At which strain along [010] under uniaxial stress does KSn2BiO6 (Amm2) have a transverse strain of 0.57 %? A deviation of up to 0.05 % is accepted. The search uses PBE calculations run in VASP. The set of accessible settings is limited to -2, -1, +1 and +2 %.

Run 1: +2 %. Result: -0.50 %.

Status: the value is too low. Known relation: a crystal that is stretched in one direction usually shrinks across it. Next setting: -1 %. Result: 0.27 %.

A straight line through the last two runs reaches the target at about -2.2 %. The nearest available setting is -2 %. It gives 0.55 %.

The tolerance is met. The search concludes with three runs in total.